From a set of 10 crystals of space group P4mm that contain oxygen, a crystal with a volume per atom of 15.10 Å³, within 0.20 Å³, is to be found. For this, rVV10 calculations in the unnamed code are carried out on one candidate after another.

The mean atomic mass is already known for each candidate and is listed in the following table.

| candidate | mean atomic mass (u) |
|---|---|
| In2CdSnO4 | 65.6 |
| PbTiO3 | 60.6 |
| SnPbO2 | 89.5 |
| CdPbO2 | 87.9 |
| Cd3Sn5O8 | 66.2 |
| Ge3Sn5O8 | 58.7 |
| ZnGeO2 | 42.5 |
| MgCd3Ge2O6 | 50.2 |
| CuSn3O4 | 60.5 |
| CdCu2SnO4 | 52.8 |

Earlier results for crystals of space group P4mm that contain oxygen show that those with a higher mean atomic mass mostly have a larger volume per atom. This guides the choice of candidates.

The first crystal taken up is Ge3Sn5O8, and its volume per atom is found to be 17.30 Å³. The result lies above the target. Moving to a lower mean atomic mass, the next candidate is ZnGeO2 (42.5 u), which gives 15.18 Å³. This satisfies the tolerance, so the crystal is the one sought. The search required two runs in total.